Search over strain along [100] under uniaxial stress for a chosen volume per atom of Ba2BiSbS6 (C2/m)

This entry records a search over strain along [100] under uniaxial stress for Ba2BiSbS6 (C2/m). The target is a volume per atom of 27.732 Å³, within 0.020 Å³, and each run is a PBE calculation in GPAW. The available runs cover 0, +1.5, +3 and +4.5 % and nothing in between.

At 0 % the result is 27.678 Å³. With the value too low, I used what is known from physics: stretching a crystal usually gives it more volume. That pointed me to +3 %, and the run gave 27.910 Å³. The runs at 0 % and +3 % bracket the target. Next is +1.5 %, between the two: 27.800 Å³. This search has no successful setting. Between the neighbouring settings 0 % and +1.5 % the result passes the target of 27.732 Å³, but neither run lands within the tolerance. I record 0 %, at 27.678 Å³, as the closest. A straight line between the two results crosses the target at about +0.7 %.